**Search among crystals that contain gallium for a specified band gap**

A crystal with a band gap of 0.75 eV, within 0.10 eV, was searched for among 12 crystals that contain gallium. To this end, the band gap was computed with SIESTA 5.4.2, using LDA, for one candidate at a time. Prior to these calculations, all structures were relaxed at the PBE level.

The mean atomic mass of each candidate, which is already known, is listed in the following table.

| candidate | structure | mean atomic mass (u) |
|---|---|---|
| Li2AlGaO4 | C2/m | 21.8 |
| GaAlAs2 | Cm | 61.6 |
| AlGaIn3P3N2 | Cm | 56.2 |
| AlGaIn3Sb3N2 | Cm | 83.4 |
| Al2Ga3In3N8 | Cm | 45.0 |
| AlGa2N3 | Cmc2_1 | 34.7 |
| AlGa3O6 | Cm | 33.2 |
| ScAlGaN3 | P3m1 | 30.6 |
| GaIn2SbAs2 | P3m1 | 95.2 |
| CrGa2Fe | P4/mmm | 61.8 |
| GaIn2N3 | Cmc2_1 | 56.9 |
| AlGaIn3As3N2 | Cm | 69.4 |

Candidates were selected with the help of earlier results for crystals that contain gallium, which show that a higher mean atomic mass mostly coincides with a smaller band gap.

The search was started with AlGa3O6, giving 2.26 eV.

As the value was too high, AlGaIn3P3N2 was taken next because of its higher mean atomic mass of 56.2 u. A value of 0.00 eV was obtained.

Fitting a straight line to the last two results pointed to a mean atomic mass of about 48.6 u. Next was Al2Ga3In3N8, with 45.0 u, the nearest available. Result: 0.85 eV.

This crystal matches the target of 0.75 eV within the tolerance and was accordingly taken as the result of the search.